## Search among crystals that contain silicon for a target minimum direct gap

Calculations with r2SCAN in GPAW are made for one candidate at a time, to find which of 8 crystals that contain silicon has a minimum direct gap of 4.039 eV within 0.200 eV. The geometries were taken from an earlier relaxation with PBEsol. The table below gives the mean atomic mass, which is known beforehand for each candidate.

```
candidate         mean atomic mass (u)
SiO2 (Cmcm)                         20
MgSiSb2 (Pna2_1)                    74
Mg2SiO4 (spinel)                    20
Si4GePb (Imm2)                      65
SiO2 (P4_2/mnm)                     20
FeSi (P2_13)                        42
Si3GeO8 (R3m)                       24
SnSiO4 (I4_1md)                     35
```

For crystals that contain silicon, a higher mean atomic mass has mostly been found together with a smaller minimum direct gap. The next candidate is chosen on this basis.

The first candidate is SiO2 (P4_2/mnm), for which a minimum direct gap of 6.441 eV is obtained.

Too high a value is obtained, so the search moves to a higher mean atomic mass. For FeSi, with 42 u, the result is 0.326 eV.

A mean atomic mass of about 29 u is estimated for the target by a straight line through the last two points. Si3GeO8, with 24 u, comes nearest and yields 5.475 eV.

From a linear estimate through the last two results, the target corresponds to a mean atomic mass of about 29 u. The closest remaining candidate is SnSiO4, with 35 u, which yields 3.225 eV.

The search was stopped after four runs. A mean atomic mass between 24 u and 35 u is indicated for the wanted crystal, but none of the remaining candidates lies in that interval. The nearest value, 3.225 eV, was found for SnSiO4.